The target is a transverse speed of sound of 1.1 km/s, within 0.1 km/s, among 9 crystals of three elements. The transverse speed of sound is obtained for one candidate at a time from SevenNet-l3i5 calculations in SevenNet. For each candidate, the volume per atom has been obtained in earlier calculations. These values are as follows.

```
candidate  structure  volume per atom (Å³)
Zr4HfO10        R-3m                  11.3
RbIn6Ni4       P-6m2                  20.2
Mg4Cd3O7        C2/m                  11.5
LuTeF           R-3m                  23.5
BaTiTe3     P6_3/mmc                  31.4
Al3As2P         Imm2                  22.5
PdPtTe2        P-3m1                  22.3
La4Te3N2        Pnnm                  30.6
HfNbO4        P2_1/c                  12.6
```

Earlier results for crystals of three elements show that those with a larger volume per atom mostly have a lower transverse speed of sound. This guides the choice of candidates.

A first calculation for Al3As2P yields 3.2 km/s. The result lies above the target. Moving to a larger volume per atom, the next candidate is BaTiTe3, at 31.4 Å³, and it gives 1.1 km/s. This crystal is the one looked for, and no further candidates need to be examined.